Calculations with r2SCAN in VASP are used to answer one question: at which thickness of a film with (10-10) faces does AlN (P6_3/mmc) reach a mean nearest-neighbour distance of 1.8839 Å, within 0.0006 Å? Not every setting can be computed. The runs are limited to 8.6, 11.4, 14.3 and 17.2 Å.

The first run, at 17.2 Å, gives 1.8892 Å. The first setting tried was the outermost one available. The value it produced was too high. Only one direction is left open. The next run uses 11.4 Å and returns 1.8836 Å. At 11.4 Å we obtain 1.8836 Å, and the target is met. In total the search took two runs.